This section asks which of 15 crystals of three elements reaches a minimum direct gap of 1.993 eV, to within 0.100 eV. Candidates are calculated one by one with GLLB-SC in GPAW 26.7.0. The crystal structures had been relaxed with PBE+D3(BJ) before these calculations. The mean atomic mass of each candidate is already known and listed below.

| candidate | mean atomic mass (u) |
|---|---|
| Zn2BrCl3 (P3m1) | 52.8 |
| Pt2SnS6 (P-31m) | 77.9 |
| Al8Se5S3 (Pm) | 44.2 |
| Sn2Se3S (P-3m1) | 84.4 |
| Ca4PI5 (I4/mmm) | 82.6 |
| HfI2F2 (Cmmm) | 94.1 |
| In2SeS (P-6m2) | 85.2 |
| Hf3SeS5 (Cm) | 86.1 |
| W3MoS8 (R3m) | 75.3 |
| ReSeS (P-1) | 99.1 |
| AlAuSe2 (Pmn2_1) | 95.5 |
| Sn3SeS5 (P3m1) | 66.2 |
| Hf3SnS8 (P-3m1) | 75.9 |
| Mo2TeSe3 (Cm) | 92.7 |
| Mo2TeSe3 (Pmc2_1) | 92.7 |

The choice of candidates rests on earlier results for crystals of three elements. In these, the minimum direct gap is mostly smaller where the mean atomic mass is higher. Mo2TeSe3 (Cm) is calculated first. The result is 1.418 eV. Being below the target, this calls for a candidate with a lower mean atomic mass. In2SeS, at 85.2 u, gives 1.214 eV. The rule of thumb fails for In2SeS, whose result moved away from the target. The mean atomic mass does not determine everything. Since the result is too low, W3MoS8 is chosen next for its lower mean atomic mass of 75.3 u. It yields 2.036 eV. This crystal is therefore the one that was sought.